**Selection among crystals of four elements by shear modulus**

Calculations with SevenNet-0+D3(BJ) in SevenNet 0.13.0, performed for one candidate at a time, were used to find which of 9 crystals of four elements has a shear modulus of 14 GPa, within 3 GPa. For each candidate, the table below lists the mean nearest-neighbour distance from earlier calculations.

```
candidate    structure  mean nearest-neighbour distance (Å)
Mg2ZrTi3O10         Cm                                 1.92
AlInCu2O4         P2/m                                 1.90
Ba2TiPbO6       P4/mmm                                 2.20
AlGaIn2O6          R-3                                 1.97
Ru2SnSeS2           Pc                                 2.36
Sr2ZnTeO6         C2/m                                 2.07
LiSn2BiO6       P4/mmm                                 2.18
Bi4S4ICl3           Pm                                 2.75
Ga8Te3Se3S2         Cm                                 2.45
```

For crystals of four elements, earlier results indicate that the shear modulus is mostly lower where the mean nearest-neighbour distance is larger. This served as a guide in the search. With LiSn2BiO6 as the first candidate, the shear modulus is 75 GPa. Next, Bi4S4ICl3 was chosen for its larger mean nearest-neighbour distance of 2.75 Å, since the previous value was too high. It yields 8 GPa. With the value below the target, we turned to Ga8Te3Se3S2, whose mean nearest-neighbour distance is smaller at 2.45 Å, giving 13 GPa. The target is reached for Ga8Te3Se3S2, at 13 GPa, after three runs in total.